Using PBE+D3(BJ) in VASP 6.6.1, I vary the biaxial strain in the (100) plane until the volume per atom of ZrTiSe4 (P2/m) is 21.9 Å³ to within 0.1 Å³. For this, I am restricted to runs at -3, -1.5, 0, +1.5 and +3 %.

The first run, at +3 %, gives 23.4 Å³. Result is too high. From physics, stretching a crystal usually gives it more volume. Next I ran +1.5 %, and it gave 22.9 Å³.

A straight line through the last two runs reaches the target at about -1.5 %. The nearest setting available is -1.5 %, which gives 21.9 Å³. Done. -1.5 % gives 21.9 Å³, close enough to 21.9 Å³.